I want to find the pressure at which GaB3P2N2 (Pmm2) has a band gap of 1.075 eV, within 0.005 eV. For this I use HSE06 in the unnamed code. The geometries used here come from an earlier relaxation with rVV10, which is a different method. Keep in mind that the only settings I am able to compute are 0, 2, 4 and 8 GPa.

Starting at 0 GPa, I find 1.163 eV. My first run used a setting at one end of the range, and the value came out too high. That leaves settings on one side only, so I try 2 GPa next, which gives 1.075 eV. This is close enough to the target of 1.075 eV, and the search ends after two runs.